This search covers 10 crystals of space group P-3m1, and the aim is a density of 2.783 g/cm³ within 0.300 g/cm³. Candidates are calculated one by one with SevenNet-l3i5 in SevenNet.

Already known for all candidates, the mean atomic mass is listed below.

```
candidate  mean atomic mass (u)
ZnCu2O3                      40
Cu3P                         55
GeSn2S3                      68
Co2NiSi6                     38
PdPt2                       166
SrCa2F6                      31
Nb2SiN3                      43
NaLiB2C2                     13
TaMo2C2N                     68
HfMo2N3                      69
```

In earlier results for crystals of space group P-3m1, the density is mostly higher where the mean atomic mass is higher. This is used to choose the next candidate. Starting with Co2NiSi6, the calculation gives 4.925 g/cm³. With the result too high, NaLiB2C2 is chosen for its lower mean atomic mass of 13 u. It yields 2.411 g/cm³. A straight line through the last two results puts the target at a mean atomic mass of about 17 u. Of those left, SrCa2F6 comes nearest (31 u), and it gives 3.490 g/cm³. Based on the results so far and the selection rule, the crystal sought should have a mean atomic mass between 13 u and 31 u. None of the candidates not yet tried lies there, so the search closes after three runs without a match. The closest computed value belonged to NaLiB2C2: 2.411 g/cm³.